For ZrN (rock salt), the question is at which share of Zr replaced by Hf the density reaches 12.2 g/cm³, within 0.3 g/cm³. Calculations with r2SCAN in VASP answer it one run at a time. Only the following settings can be computed: 0, 25, 50, 75 and 100 %.

Starting at 50 %, the calculation returns 10.5 g/cm³. That is too low, and a single run does not show which way to move, so a second run is made at 75 %. It gives 12.2 g/cm³. This is close enough to the target of 12.2 g/cm³, so the search stops after two runs.